The task is to find, among 11 crystals of space group R3m, one with an effective electron mass within 0.02 mₑ of 0.19 mₑ. Each candidate requires a separate GLLB-SC calculation in GPAW. The atomic positions and cell shapes come from an earlier relaxation with PBE+D3(BJ). For each candidate, the minimum direct gap is available from earlier calculations. The values are these:

| candidate | minimum direct gap (eV) |
|---|---|
| WS2 | 2.27 |
| MoSeS | 1.94 |
| CaMgPCl | 3.93 |
| GePbAsP | 0.92 |
| Bi2Te2Se | 0.85 |
| MoSe2 | 1.86 |
| YInSe2S | 2.81 |
| Zn2PI | 1.77 |
| CaMgPI | 4.03 |
| Bi2Te2S | 1.20 |
| ScBiTeSe2 | 2.34 |

In earlier results for crystals of space group R3m, the effective electron mass mostly rises with the minimum direct gap: a larger minimum direct gap goes with a larger effective electron mass. The candidates are chosen accordingly.

Starting with YInSe2S, the calculated effective electron mass is 0.64 mₑ. Since the value lies above the target, Bi2Te2Se is chosen for its smaller minimum direct gap of 0.85 eV. It yields 0.13 mₑ. A straight line through the last two results puts the target at a minimum direct gap of about 1.08 eV. Of the crystals left, Bi2Te2S comes nearest, with 1.20 eV, and gives 0.16 mₑ. A linear estimate gives about 1.55 eV for the minimum direct gap required. Among the candidates not yet calculated, Zn2PI is closest at 1.77 eV. Its result is 0.20 mₑ. This is the crystal sought. The search is complete after four runs.